Matching a wanted net spin moment per atom within a set of crystals that contain nickel

Which of 10 crystals that contain nickel has a net spin moment per atom of 1.03 μB, within 0.05 μB? The net spin moment per atom is calculated for one candidate at a time with MS2 in VASP 6.6.1. The structures used here are those obtained from an earlier relaxation with PBE. The density of states near the Fermi level of each candidate is known from earlier calculations and is listed below.

| candidate | structure | DOS within 0.2 eV of the Fermi level (states/eV per atom) |
|---|---|---|
| MnGaNiSn | F-43m | 0.37 |
| FeNi3 | Cu3Au type | 0.61 |
| FeNi3Pt | I4mm | 0.78 |
| Al2CoNi | P4/mmm | 0.27 |
| Nb2Ni3Ag | R-3m | 0.89 |
| MnAlNiSn | F-43m | 0.52 |
| MnInNiSn | F-43m | 0.44 |
| FeNi | P4mm | 0.69 |
| FeNi | P4/mmm | 0.64 |
| FeNi | R-3m | 0.94 |

For crystals that contain nickel, previous results indicate that the net spin moment per atom is mostly larger where the density of states near the Fermi level is higher. The choice of candidates is guided accordingly.

For the first candidate, FeNi (R-3m), the net spin moment per atom comes out as 1.72 μB. The value lies above the target. Moving to a lower density of states near the Fermi level, the next choice is FeNi3 (density of states near the Fermi level: 0.61 states/eV per atom), with the result 1.33 μB. On a linear estimate from the last two results, a density of states near the Fermi level of roughly 0.36 states/eV per atom is required. The nearest remaining candidate is MnGaNiSn, at 0.37 states/eV per atom, which yields 1.00 μB. This crystal therefore meets the requirement, and the search concludes after three runs.